**Tuning the lattice parameter b of CuIrMo2 (Pmm2) by varying the pressure**

Which pressure brings the lattice parameter b of CuIrMo2 (Pmm2) to 4.3358 Å within 0.0020 Å? PET-OMAD-S runs in UPET decide it. Choice of setting is restricted to 0, 2, 4, 6 and 8 GPa.

At 0 GPa the result is 4.3578 Å. The value is too high. Since pressure usually shortens the lattice parameters, the next setting is 2 GPa, which gives 4.3470 Å.

By a linear estimate the target lies at about 4.1 GPa. Next run at 4 GPa, the nearest setting: 4.3361 Å. This is within tolerance, and the search ends after three runs.